# Crystals of three elements: search for a given band gap

To find which of 11 crystals of three elements reaches a band gap of 3.703 eV within 0.200 eV, we ran r2SCANh calculations in the unnamed code, one candidate at a time. We did not relax the structures again. They had been relaxed earlier with PBEsol. The candidates and their already known mean atomic masses were as follows.

| candidate | structure | mean atomic mass (u) |
|---|---|---|
| VTlO3 | Pbcm | 61 |
| MgZnO2 | R-3m | 30 |
| YScO3 | R-3c | 36 |
| ScGaAs2 | P3m1 | 66 |
| GaInN2 | P3m1 | 53 |
| ScBiO3 | R-3c | 60 |
| La3YO6 | P3m1 | 60 |
| Mg3ZnO4 | P4/mmm | 25 |
| BaCd2P2 | P-3m1 | 85 |
| MgHg3O4 | P3m1 | 86 |
| HfCdO3 | R3c | 68 |

We used a trend from earlier results for crystals of three elements: those with a higher mean atomic mass mostly have a smaller band gap.

1. The search began with BaCd2P2. Its band gap was 1.698 eV.
2. This was too low, so a crystal with a lower mean atomic mass came next: VTlO3, whose mean atomic mass is 61 u. It gave 3.776 eV.

It was within the tolerance, so this crystal was the one sought and the search stopped.